Determination of the biaxial strain in the (001) plane that sets the minimum direct gap of NaNbO3 (Pna2_1)

This section determines the biaxial strain in the (001) plane for which NaNbO3 (Pna2_1) has a minimum direct gap of 3.105 eV, with a tolerance of 0.010 eV. The calculations were done with VASP 6.6.1 at the r2SCAN level. The crystal structures had been relaxed with LDA before these calculations. Runs are limited to -1.5, 0, +1.5 and +3 %.

At 0 %, the calculated value is 3.154 eV.

The value lies above the target. To fix the direction, a further run at +3 % is made. It gives 3.020 eV.

The linear estimate is +1.1 %. The next run is therefore at +1.5 %, and it gives 3.105 eV.

The deviation from the target is within the tolerance, which ends the search.